Finding the biaxial strain in the (100) plane at which LaBi3O8 (Cm) reaches a target density

For LaBi3O8 (Cm), the biaxial strain in the (100) plane is varied until the density comes to 8.21 g/cm³, within 0.03 g/cm³. The calculations use r2SCAN in VASP. Calculations are limited to 0, +1.5, +3 and +4.5 %.

Starting at +1.5 % gives 8.12 g/cm³. The search moves to 0 %, because the value is too low and stretching a crystal usually lowers its density. At 0 % the result is 8.28 g/cm³. Result: no setting within tolerance. Best available is 0 % at 8.28 g/cm³. The target of 8.21 g/cm³ falls between 0 % and +1.5 %, and a linear fit between them gives about +0.7 %.